The task is to find, among 11 crystals of space group I4/mmm, one whose Young's modulus is 160.78 GPa to within 6.00 GPa. Each candidate is calculated separately with PET-OMat-S in UPET 0.3.1. Earlier calculations give the mean nearest-neighbour distance of each candidate, as listed in the table below.

\begin{tabular}{lr}
\hline
candidate & mean nearest-neighbour distance (Å) \\
\hline
LaYB8C4 & 1.7695 \\
Co4Pt5 & 2.6361 \\
Fe4Pt & 2.5058 \\
MnFe3Pt4 & 2.6985 \\
CuAg3 & 2.8495 \\
Al3W2 & 2.6726 \\
Ta3Nb4N7 & 2.1964 \\
TaGa3 & 2.7014 \\
Y2In3N5 & 2.3174 \\
Sc2GaN3 & 2.1652 \\
LaMn4In8 & 2.8237 \\
\hline
\end{tabular}

In crystals of space group I4/mmm, as earlier results show, the Young's modulus is mostly lower where the mean nearest-neighbour distance is larger. This points to which candidate to take.

1. Our first choice is LaMn4In8, and its Young's modulus is 126.46 GPa.
2. To bring the value up, we pick a crystal whose mean nearest-neighbour distance is smaller: Al3W2, at 2.6726 Å. The result is 159.91 GPa.

No further crystals need to be checked, since this one is within the tolerance of the target.